### Searching crystals that contain tantalum for a crystal of given elastic constant C33

The task is to find which of 15 crystals that contain tantalum reaches an elastic constant C33 of 195 GPa ±20 GPa. Candidates are run one by one with PET-OMat-S in UPET 0.3.1. Here are the candidates with their formation energy, taken from earlier calculations:

\begin{tabular}{lrr}
\hline
candidate & structure & formation energy (eV/atom) \\
\hline
Ta3NbV2N6 & P-6 & -1.054 \\
ZrTiTa2Co8 & P3m1 & -0.263 \\
TiTaCo3Ru3 & P4mm & -0.195 \\
ZrTaAlC & P6\_3mc & -0.645 \\
TaSi5SnC5 & P3 & 0.376 \\
Ta2Al3 & P4/m & -0.246 \\
TaWMoP3 & P3m1 & -0.658 \\
Ta3Co3RuGe & R3 & -0.079 \\
TiTaCrN3 & P3m1 & -1.052 \\
TaAl10Cu & R-3 & -0.066 \\
TaNb4N5 & P-6m2 & -1.162 \\
TaCrMo4N6 & P3m1 & -0.566 \\
TiTaAlRu & P4mm & -0.332 \\
TiTaNbC3 & P3m1 & -0.714 \\
HfTaRu4Si4 & P4/mmm & -0.529 \\
\hline
\end{tabular}

The choice uses a trend from earlier results for crystals that contain tantalum: where the formation energy is higher, the elastic constant C33 is mostly lower.

First up: ZrTaAlC, giving 274 GPa. Above the target. A higher formation energy is tried with HfTaRu4Si4 (−0.529 eV/atom), which gives 318 GPa. That went against the rule of thumb: HfTaRu4Si4 is further from the target, so more than the formation energy matters. Since the value is too high, the next candidate is Ta2Al3, whose formation energy is higher (−0.246 eV/atom). Result: 202 GPa. So the answer is Ta2Al3, with 202 GPa for a target of 195 GPa, found in three runs.